Question: which of 10 crystals that contain strontium has a minimum direct gap of 3.2 eV, within 0.1 eV? The minimum direct gap is calculated with G0W0@r2SCAN in VASP, one candidate at a time. All structures had been relaxed with r2SCAN before these calculations. Candidates and their known mean atomic mass:

```
candidate           mean atomic mass (u)
SrCaSn2O6 (P4/mmm)                  46.1
SrBi2O6 (P-31m)                     66.8
Sr2ZrTiO6 (P4/mmm)                  41.0
SrGaBO4 (Pnma)                      33.2
SrCaZr2O6 (P4/mmm)                  40.6
Sr2Sb2S3O2 (C2/m)                   60.8
Sr2TaAlO6 (Fm-3m)                   47.9
SrO (rock salt)                     51.8
SrO (P6_3/mmc)                      51.8
Sr3HfSnO7 (I4mm)                    56.0
```

For crystals that contain strontium, earlier results indicate that the minimum direct gap is mostly smaller when the mean atomic mass is higher. This is used to select candidates. Starting with SrCaSn2O6 gives 3.8 eV. Since the result exceeds the target, the search turns to SrO (rock salt), whose mean atomic mass is higher, at 51.8 u. Its result is 5.3 eV. Contrary to the rule, SrO (rock salt) lies further from the target than the previous candidate, so the mean atomic mass does not determine the result alone. Since the result exceeds the target, the search turns to SrBi2O6, whose mean atomic mass is higher, at 66.8 u. Its result is 3.1 eV. With a deviation from 3.2 eV inside the tolerance, this crystal is the one sought.